## Which of the films that contain cadmium has the wanted surface energy

We want a crystal with a surface energy of 1.031 J/m², to within 0.030 J/m², from a list of 8 films that contain cadmium. The calculations, with MACE-MPA-0 in MACE, go one candidate at a time. For each of the candidates, the mean nearest-neighbour distance is known from previous calculations:

```
candidate          crystal structure   film  mean nearest-neighbour distance (Å)
Cd4HgS5(11-20)                   R3m  4.1 Å                                 2.49
Mg2ZnCdO4(010)                    Cm  5.1 Å                                 1.96
Be3CdTe2S2(11-20)                R3m  7.8 Å                                 2.26
Cd4Te3Se(010)                     Cm  4.6 Å                                 2.71
CdRh2Pb3(110)                   Fmm2  5.0 Å                                 2.73
MgCd2O3(11-20)                  P3m1  5.1 Å                                 2.04
ZnCd2SeS2(11-20)                P3m1  6.2 Å                                 2.45
MgCd2Te2Se(11-20)               P3m1  6.7 Å                                 2.70
```

For films that contain cadmium, earlier results suggest a useful rule: where the mean nearest-neighbour distance is larger, the surface energy is mostly lower. This helps decide which candidate to try. Starting with Be3CdTe2S2(11-20), we find a surface energy of 0.210 J/m². The last result lies below the target, which calls for a smaller mean nearest-neighbour distance. The candidate Mg2ZnCdO4(010), at 1.96 Å, yields 1.026 J/m². This result is within the tolerance, and so this crystal is the answer to the search.